Target: a mean nearest-neighbour distance of 2.7290 Å, within 0.0400 Å. The candidates are 15 crystals of space group P4/mmm. Their mean nearest-neighbour distance is calculated one by one with PBEsol in VASP.

For all candidates, the mean atomic mass is known in advance. The values follow.

| candidate | mean atomic mass (u) |
|---|---|
| Cs2MgPbBr6 | 97.7 |
| MnFePt6 | 160.2 |
| NaLaTiSnO6 | 42.4 |
| K2ScTlCl6 | 54.0 |
| CoNi3 | 58.8 |
| BaHfSnPbO6 | 73.8 |
| Sr2CaRu3O9 | 44.2 |
| SmGd2AlN | 101.2 |
| KLiI2 | 75.0 |
| Al3RhIr2 | 94.7 |
| CsPbBrCl2 | 98.2 |
| ZrTiH4 | 23.9 |
| NbAl2Ni9 | 56.3 |
| Fe5Co4Ni | 57.4 |
| V3Re | 84.8 |

The candidates are crystals of space group P4/mmm. For such crystals of space group P4/mmm, earlier results link a higher mean atomic mass with a larger mean nearest-neighbour distance in most cases. The choice relies on this link. A first calculation for BaHfSnPbO6 gives 2.2190 Å. The value falls short. A higher mean atomic mass should help. SmGd2AlN has 101.2 u and gives 2.6017 Å. The result is too low. Next comes MnFePt6, with a higher mean atomic mass of 160.2 u. Its value is 2.7228 Å. It matches the target of 2.7290 Å. The search stops after three runs.